The task here is to find, among 16 crystals of space group P4/mmm, a crystal whose mean nearest-neighbour distance is 2.0603 Å within 0.0400 Å. Each candidate is calculated in turn with MACE-MPA-0 in MACE.

The table below gives the mean atomic mass of each candidate, which is known beforehand.

```
candidate,mean atomic mass (u)
LiAg2Sn,85.3
InAlN2,42.5
TiMoN2,43.0
RbKIBr,82.8
Sr3Hf2TiO9,54.1
TaMo3,117.2
TaFePb2O6,74.7
Ba2VSiO6,45.0
K2WCl2F4,45.4
Fe9NiPd2,64.5
ZrTaC2,74.0
YPbPO,85.8
Y2TiMnO6,37.7
TaAl2Rh,84.5
LuTiAl2O6,37.3
MgSnO2,43.8
```

Earlier results for crystals of space group P4/mmm show that those with a higher mean atomic mass mostly have a larger mean nearest-neighbour distance. We use this to guide the choice among the candidates.

The search opens with TaMo3, which gives 2.7665 Å. This is too high, so the next candidate should have a lower mean atomic mass. We take TaFePb2O6, with a mean atomic mass of 74.7 u, and obtain 2.1437 Å. A straight line through the last two results puts the target at a mean atomic mass of about 69.0 u. Of the candidates left, Fe9NiPd2 comes nearest, at 64.5 u, and it gives 2.5232 Å. With Fe9NiPd2 the value moves away from the target, which shows that the mean atomic mass is not the only factor. We carry on with the search. We are above the target, so a crystal with a lower mean atomic mass comes next. For Y2TiMnO6, with 37.7 u, the value is 2.0781 Å. This crystal therefore meets the target of 2.0603 Å within the tolerance, and the search ends after four runs.